### Search over pressure for a target volume per atom of AgBr (rock salt)

I searched for the pressure that gave AgBr (rock salt) a volume per atom of 26.3 Å³ within 0.3 Å³, calculating each setting with PBE in the unnamed code. I was limited to runs at -2, 0, 0.7, 1.5, 3, 5, 7.5 and 10 GPa, so no intermediate settings were tried.

At 0 GPa, the first result was 24.9 Å³. Since pressure lowers the volume per atom and the current value was too low, the next run went to -2 GPa. That run gave 26.5 Å³. That was within the tolerance of the target, so the search stopped there.